Identifying which of the films that contain phosphorus meets a set surface energy

Calculations with PBEsol in Quantum ESPRESSO were run on one candidate at a time to find which of 12 films that contain phosphorus had a surface energy of 0.59 J/m², within 0.04 J/m².

The following values of mean nearest-neighbour distance, one per candidate, came from earlier calculations.

\begin{tabular}{lrrr}
\hline
candidate & crystal structure & film & mean nearest-neighbour distance (Å) \\
\hline
Pd3P(010) & Pnma & 3.7 Å & 2.29 \\
InP(110) & zinc blende & 16.6 Å & 2.53 \\
PtP2(001) & Pa-3 & 5.7 Å & 2.21 \\
GaIn2AsP2(010) & Imm2 & 12.3 Å & 2.44 \\
Al3Ga2P4N(010) & Cm & 3.7 Å & 2.10 \\
Al2AsP(11-20) & R3m & 5.9 Å & 2.37 \\
In3SbP2(010) & Imm2 & 6.4 Å & 2.58 \\
AlIn2SbP2(010) & Imm2 & 6.3 Å & 2.53 \\
SrCaPCl(110) & P4/mmm & 12.1 Å & 2.85 \\
LiZnPS4(100) & I-4 & 14.3 Å & 2.13 \\
SnP(110) & I4mm & 8.1 Å & 2.62 \\
Al2GaP3(010) & Imm2 & 17.4 Å & 2.35 \\
\hline
\end{tabular}

Earlier results for films that contain phosphorus showed that those with a larger mean nearest-neighbour distance mostly had a lower surface energy. This guided the choice of candidates.

The first candidate was Al3Ga2P4N(010), with a surface energy of 0.73 J/m². The value was too high. The search moved to a larger mean nearest-neighbour distance with PtP2(001) (2.21 Å), which gave 1.43 J/m². The result for PtP2(001) moved away from the target, against the rule of thumb, so mean nearest-neighbour distance was not all that counted. The search continued. Being too high, the value called for a crystal with a larger mean nearest-neighbour distance. SnP(110), at 2.62 Å, was chosen and gave 0.61 J/m². Its result lay close enough to the target of 0.59 J/m², so this was the crystal that was looked for.